On the biaxial strain in the (001) plane required for a given mean nearest-neighbour distance of Ti4Ni3P8 (P-4m2)

At what biaxial strain in the (001) plane does the mean nearest-neighbour distance of Ti4Ni3P8 (P-4m2) reach 2.371 Å, to within 0.001 Å? This question is addressed here by calculations with PET-OMat-S in UPET. The set of settings at which calculations were possible is limited to -2.4, -1.6, -0.8 and 0 %.

A first run is made at -1.6 %, giving 2.367 Å. At this stage the result is too low. It is known that stretching a crystal usually moves its atoms apart, and the search therefore moves to -0.8 %. This setting gives 2.373 Å. No setting satisfies the requirement. The target, 2.371 Å, falls between the results obtained with the neighbouring settings -1.6 % and -0.8 %, and neither is within the tolerance. Setting -0.8 % comes nearest, with 2.373 Å. Interpolating linearly between the two gives approximately -1.07 %.